Among 15 crystals of space group Cm, one with a heat capacity at 300 K of 17.79 J/(K·mol of atoms) (tolerance 0.20 J/(K·mol of atoms)) is sought. Each candidate is calculated separately, PET-OMAD-S in UPET 0.3.1.

Known mean nearest-neighbour distances of the candidates, from earlier calculations:

```
candidate,mean nearest-neighbour distance (Å)
GaIn3N4,2.05
MgZnSe2,2.47
MgCd3Te4,2.80
Ba2Mg4BiAs3,2.84
Zn3CdO4,1.99
Cd2TeSe,2.69
InAlN2,1.96
NbAsP,2.52
Ba2Mg4Bi3As,2.95
ZnCd3Se4,2.54
Mg2TeSe,2.63
ZnCdSe2,2.49
Ga3SbAsP,2.42
Mg4Te3Se,2.68
Cd4SeS3,2.54
```

For crystals of space group Cm, earlier results link mean nearest-neighbour distance and heat capacity at 300 K: where the mean nearest-neighbour distance is larger, the heat capacity at 300 K is mostly higher as well. This sets the order of the search.

Run 1, Cd4SeS3: 23.44 J/(K·mol of atoms). Too high, so a crystal with a smaller mean nearest-neighbour distance is next: InAlN2 (mean nearest-neighbour distance 1.96 Å). It gives 17.77 J/(K·mol of atoms). That is within the tolerance around the target of 17.79 J/(K·mol of atoms), so this crystal is the answer. The search took two runs.